# Which share of S replaced by Se puts the maximum zone-centre vibration frequency of BaS (rock salt) where we want it

At what share of S replaced by Se does BaS (rock salt) reach a maximum zone-centre vibration frequency of 162.1 cm⁻¹, to within 3.0 cm⁻¹? Calculations with PBEsol in VASP can settle this. For this one, runs can be done at 0, 25, 50, 75 and 100 % and nowhere in between.

The first run, at 75 %, gives 132.3 cm⁻¹. Too low, but a single run doesn't show the trend. A second run at 100 % gives 117.4 cm⁻¹. The linear estimate through the last two runs is about 25 %. Running the nearest setting, 25 %, gives 160.3 cm⁻¹. That meets the target within the tolerance, and the search ends here.